Exercise: at which pressure does the lattice parameter a of TiC (rock salt) reach 4.36 Å, within 0.01 Å? Calculations with MEAM in LAMMPS answer this. The available settings are limited to 0, 2.5, 5 and 10 GPa.

We begin at 5 GPa and obtain 4.39 Å.

Because pressure usually shortens the lattice parameters, a result that is too high calls for 10 GPa next. It gives 4.36 Å.

This lies within the tolerance, so the search ends after two runs.